Finding a target volume per atom among crystals that contain phosphorus

Among 10 crystals that contain phosphorus, we look for one whose volume per atom equals 30.84 Å³ within 0.50 Å³. MACE calculates the volume per atom at the MACE-MPA-0 level for one candidate at a time.

The following table gives the mean atomic mass of every candidate.

```
candidate     structure  mean atomic mass (u)
Ga2In2Sb3P          R3m                 95.67
Ni2AsP             Amm2                 55.82
BaCaYPO6          F-43m                 39.33
Al2B2Sb2AsP         R3m                 53.12
Ca3SbPO8            R3m                 30.84
TaVP2              Imm2                 73.46
AlIn4SbP4            Cm                 73.19
AlGaIn3As2P3         Pm                 68.39
Ti2Ru2AsP           P-6                 67.30
Mg3Sb2P4          P-43m                 48.93
```

Within crystals that contain phosphorus, a higher mean atomic mass mostly means a larger volume per atom, as earlier results show. This trend steers the selection.

1. Starting with Ti2Ru2AsP, we obtain 14.47 Å³.
2. The result falls short of the target. We move to a higher mean atomic mass and take Ga2In2Sb3P (95.67 u), which yields 30.74 Å³.

This crystal meets the target of 30.84 Å³, so the search ends after two runs.